For NbCr2 (cubic Laves), a volume per atom of 14.43 Å³ is wanted, with a tolerance of 0.20 Å³. The share of Cr replaced by Mo is changed from run to run, and the volume per atom is calculated each time with PBEsol in the unnamed code. Calculations can be run only at the following settings: 0, 25, 50, 75 and 100 %.

A value of 15.15 Å³ is found in the first run, which is made at 50 %. The result is too high, but with only one run it is not known which way the setting should be changed. A second run is therefore made at 25 %, and 14.34 Å³ is obtained. The difference from the target, 14.43 Å³, is now within the tolerance, so the search can be ended.